To find the biaxial strain in the (111) plane at which Li2O (antifluorite) has a volume per atom of 7.714 Å³ within 0.020 Å³, runs at several settings are calculated with r2SCAN in VASP. Calculations are available only at -2, -1, 0, +1 and +2 %.

Starting at 0 %, the result is 7.928 Å³. So far the value is too high. It is known that stretching a crystal usually gives it more volume, and this points to −1 % as the next setting. The calculation there gives 7.834 Å³. By a linear estimate from the last two runs, the target lies at about −2.3 %. The closest setting that can be used is −2 %, and it gives 7.721 Å³. Since the value is now within the tolerance, no further runs are needed. The search took three runs in all.